**Choosing the pressure that gives TiTaSi3Ge (C2) a target lattice parameter c**

We search for the pressure that gives TiTaSi3Ge (C2) a lattice parameter c of 4.967 Å within 0.002 Å. The lattice parameter c is calculated with PBE in CP2K 2026.2. Only the settings 0, 1.5, 3, 4.5 and 6 GPa are available for calculation.

A first calculation at 1.5 GPa gives 4.979 Å. The search has so far given a value that is too high. We used the fact that pressure usually shortens the lattice parameters to choose the next setting. That setting is 3 GPa. The result is 4.967 Å. This result matches the target of 4.967 Å within the tolerance. The search ends here, after two runs.